Target maximum zone-centre phonon frequency without LO shift in crystals of space group P3m1 that contain phosphorus: a candidate search

Which of 8 crystals of space group P3m1 that contain phosphorus has a maximum zone-centre phonon frequency without LO shift of 309.5 cm⁻¹, within 5.0 cm⁻¹? This was determined by calculating the maximum zone-centre phonon frequency without LO shift of one candidate at a time in VASP 6.6.1 with PBEsol. For each candidate, bulk modulus is already known from earlier calculations and is listed here:

```json
[
  {"candidate": "In4Sb2AsP", "bulk modulus (GPa)": 49.4},
  {"candidate": "In3SbP2", "bulk modulus (GPa)": 55.6},
  {"candidate": "SrCd2SbP", "bulk modulus (GPa)": 50.2},
  {"candidate": "Ga6Sb2AsP3", "bulk modulus (GPa)": 67.1},
  {"candidate": "GaB2SbP2", "bulk modulus (GPa)": 108.3},
  {"candidate": "Al4Ga2As5P", "bulk modulus (GPa)": 73.7},
  {"candidate": "Cd2PI", "bulk modulus (GPa)": 28.3},
  {"candidate": "Ga2SbP", "bulk modulus (GPa)": 63.0}
]
```

The choice was guided by a trend seen in earlier results for crystals of space group P3m1 that contain phosphorus: a higher bulk modulus mostly comes with a higher maximum zone-centre phonon frequency without LO shift. Ga6Sb2AsP3 was calculated first and gives 358.2 cm⁻¹. To bring the result down, Ga2SbP was tried, having a lower bulk modulus of 63.0 GPa. It gives 339.7 cm⁻¹. Too high a value is obtained, so the search moves to a lower bulk modulus. SrCd2SbP, at 50.2 GPa, gives 215.0 cm⁻¹. A straight line through the last two results puts the target at a bulk modulus of about 59.9 GPa. Of the remaining candidates, In3SbP2 comes nearest (55.6 GPa), and it gives 309.3 cm⁻¹. This is therefore the crystal that was being looked for, with the target of 309.5 cm⁻¹ met within tolerance.